We determine, with PBEsol calculations in Quantum ESPRESSO 7.5, the pressure that brings the Poisson's ratio of K2Te (antifluorite) to 0.43 within 0.01. Calculations are available only at 0, 1.5, 3 and 4.5 GPa.

A first calculation at 0 GPa gives 0.29. The first run sat at the limit of the available settings and fell short of the target. The next run, with 3 GPa, gives 0.40. A straight line through the two latest runs meets the target at roughly 3.8 GPa. The next run is therefore at 4.5 GPa, the nearest available setting, giving 0.43. This meets the target of 0.43 within the tolerance, and no further runs are needed.